Which of 13 antimony-doped crystals that contain tin has a substitution energy of 0.8 eV, within 0.1 eV? I calculate the substitution energy with PBEsol in the unnamed plane-wave code, one candidate at a time.

The change in volume per atom of each candidate is known from earlier calculations and is listed below.

\begin{tabular}{lrrr}
\hline
candidate & crystal structure & defect & change in volume (\%) \\
\hline
Si4GeSn2C5 & Cm & Sb-doped, cell of 36 atoms & 2.8 \\
HfSn3SeS7 & R3m & Sb-doped, cell of 48 atoms & -0.2 \\
Ti2Sn & P6\_3/mmc & Sb-doped, cell of 36 atoms & -0.1 \\
MgCdSiSnO6 & R3 & Sb-doped, cell of 40 atoms & 5.2 \\
Si6Ge3Sn2C & P1 & Sb-doped, cell of 48 atoms & 1.0 \\
Ge15Sn & P3m1 & Sb-doped, cell of 48 atoms & 1.3 \\
Sn2PbSe2S & P3m1 & Sb-doped, cell of 24 atoms & 0.5 \\
Ir5Sn7 & I4mm & Sb-doped, cell of 36 atoms & 0.2 \\
Ag4SnBi & F-43m & Sb-doped, cell of 24 atoms & -0.5 \\
Ge2Sn & P3m1 & Sb-doped, cell of 24 atoms & 1.1 \\
Au6GeSn & Pmm2 & Sb-doped, cell of 32 atoms & 0.3 \\
Si9Sn & R3m & Sb-doped, cell of 40 atoms & -0.1 \\
SiGeSn2 & P3m1 & Sb-doped, cell of 32 atoms & 2.1 \\
\hline
\end{tabular}

My choice was guided by earlier results for antimony-doped crystals that contain tin. In these, a larger change in volume per atom mostly comes with a higher substitution energy.

1. My first calculation is for Sb-doped MgCdSiSnO6 and gives 6.3 eV.
2. To bring the value down, I pick Sb-doped Ir5Sn7, with a smaller change in volume per atom (0.2 %), and get 0.1 eV.
3. A linear estimate from the last two results points to a change in volume per atom near 0.8 %. The closest remaining candidate is Sb-doped Si6Ge3Sn2C, at 1.0 %, which gives 0.6 eV.
4. The last two results, joined by a straight line, suggest a change in volume per atom of about 1.3 %. I take Sb-doped Ge15Sn (1.3 %) as the nearest candidate left and get 0.7 eV.

This is the crystal I was looking for.